**Locating, among elemental crystals, a crystal of given Debye temperature**

Among 10 elemental crystals, I looked for one with a Debye temperature of 140 K within 20 K, calculating the Debye temperature with PBEsol in Quantum ESPRESSO 7.5 for one candidate at a time.

Earlier calculations provide the mean nearest-neighbour distance for each of the candidates. These values are collected in the table below.

| candidate | structure | mean nearest-neighbour distance (Å) |
|---|---|---|
| Sc | fcc | 3.2174 |
| Ge | diamond | 2.4558 |
| Tl | bcc | 3.3255 |
| In | I4/mmm | 3.2762 |
| Hf | hcp | 3.0939 |
| Se | P3_121 | 2.4393 |
| Be | hcp | 2.2043 |
| Ag | fcc | 2.8683 |
| Pd | R-3m | 2.7376 |
| Cr | bcc | 2.4373 |

Within elemental crystals, earlier calculations show that the Debye temperature mostly moves against the mean nearest-neighbour distance, such that a larger mean nearest-neighbour distance means a lower Debye temperature. The search followed this trend.

The search opened with Sc, which yielded 325 K. With the result too high, I selected Tl, which has a larger mean nearest-neighbour distance of 3.3255 Å. It yielded 88 K. A straight line through the last two results puts the target at a mean nearest-neighbour distance of about 3.3018 Å. Of the remaining candidates, In comes closest, at 3.2762 Å, and it gave 89 K. The search did not yield a crystal with the target value of 140 K. From the trend in my results and the rule I followed, the mean nearest-neighbour distance of such a crystal should lie between 3.2174 Å and 3.2762 Å, but no candidate that I have not yet computed falls there. The closest was In, with 89 K.